**Search for a specified minimum direct gap among crystals of two elements**

This memo describes a search among 12 crystals of two elements for one with a minimum direct gap of 3.5 eV, within 0.1 eV. Candidates are calculated one by one with PBEsol+D3(BJ) in PySCF 2.15.1. Prior to these calculations, all structures were relaxed with PBEsol.

The mean atomic masses of the candidates are known beforehand and are tabulated below.

| candidate | structure | mean atomic mass (u) |
|---|---|---|
| In2Se3 | P6_1 | 93 |
| B6O | R-3m | 12 |
| SiC | P6_3mc | 20 |
| ZnS | wurtzite | 49 |
| SrH2 | Pnma | 30 |
| Li3N | P6/mmm | 9 |
| GeS2 | I-42d | 46 |
| InP | zinc blende | 73 |
| CdSe | zinc blende | 96 |
| AlP | zinc blende | 29 |
| In2S3 | P6_1 | 65 |
| Rb2S | antifluorite | 68 |

The selection relies on a trend seen in earlier results for crystals of two elements: those with a higher mean atomic mass mostly have a smaller minimum direct gap. The search begins with GeS2. Its minimum direct gap is calculated as 2.6 eV. Since the result falls short of the target, the next candidate should have a lower mean atomic mass. This is SiC (20 u), which gives 3.5 eV. This crystal matches the target of 3.5 eV within the tolerance. The search ends after two runs.